We screened 12 crystals of three elements for a minimum direct gap of 2.737 eV, within 0.100 eV, by calculating one candidate at a time with SCAN in VASP. The calculations were carried out on structures relaxed with r2SCAN.

The mean atomic mass, already known for every candidate, is listed in the following table.

```
candidate,mean atomic mass (u)
Ru4SiGe3 (R3),81.3
NaLiO2 (P6_3/mmc),15.5
GeSn3O8 (P312),46.4
Zn2TeS (R3m),72.6
RbNaSe (half-Heusler),62.5
Ge2SiN4 (P2_1/m),32.8
Ba2PCl (R-3m),85.3
K2SnCl6 (P4/mnc),45.5
ZrSiO4 (Pmma),30.6
ZrSeS (Imma),67.4
ZnSnO2 (I4_1/amd),54.0
LaAlO3 (P3m1),42.8
```

For crystals of three elements, earlier results indicated that the minimum direct gap was mostly smaller when the mean atomic mass was higher. The choice of candidates followed this trend.

1. The first candidate was ZnSnO2, with a calculated minimum direct gap of 0.287 eV.
2. To raise the result, we selected NaLiO2, whose mean atomic mass of 15.5 u was lower, and obtained 2.850 eV.
3. The result exceeded the target, so a candidate with a higher mean atomic mass was calculated next. For ZrSiO4, with 30.6 u, the result was 4.630 eV.
4. The calculation for ZrSiO4 departed from the rule of thumb and moved the result away from the target, showing that more than the mean atomic mass mattered. We continued the search. Since the value exceeded the target, the next candidate was chosen with a higher mean atomic mass. The calculation for GeSn3O8 (46.4 u) yielded 2.756 eV.

This value fell within the tolerance, so the crystal was accepted and the search was concluded.